To locate the share of Be replaced by Mn giving a volume per atom of 18.6 Å³ (within 0.4 Å³) for BeSe (zinc blende), a series of PBEsol calculations was run in VASP. The grid of settings comprised 0, 25, 50, 75 and 100 % only.

At 50 %, the initial calculation yielded 20.5 Å³. The result exceeded the target. With only one point available, the direction of change was unknown, and a further run at 25 % gave 18.7 Å³. This was within the tolerance, and the search ended.